The mean nearest-neighbour distance of K2SnTe3 (Cmce) was calculated with SIESTA at the PBE+D3 level for several values of the biaxial strain in the (010) plane, until a value of 3.0598 Å was reached within 0.0010 Å. Only the settings -2.25, -1.5, -0.75 and 0 % could be sampled in the calculations.

The search was started at 0 %, where 3.0671 Å was found.

The value obtained so far was too high. Since stretching a crystal usually moves its atoms apart, the search moved to -0.75 %, which gave 3.0604 Å.

The target of 3.0598 Å is thus met within the tolerance, and the search was concluded after two runs.